For Al3Ga2Sb3As2 (Cm), we are looking for the share of Sb replaced by P that gives a density of 4.176 g/cm³ within 0.050 g/cm³. Each run is a PBE calculation in VASP. The available settings are 0, 33.3, 66.7 and 100 %, and nothing in between can be run.

The first run, at 66.7 %, gives 3.894 g/cm³. That is too low, and one run doesn't tell us which way to go, so we tried 0 % next. It gives 4.451 g/cm³. A linear estimate from the last two runs points to about 33 %. The nearest available setting is 33.3 %, and it gives 4.201 g/cm³. That result falls inside the tolerance, which completes the search.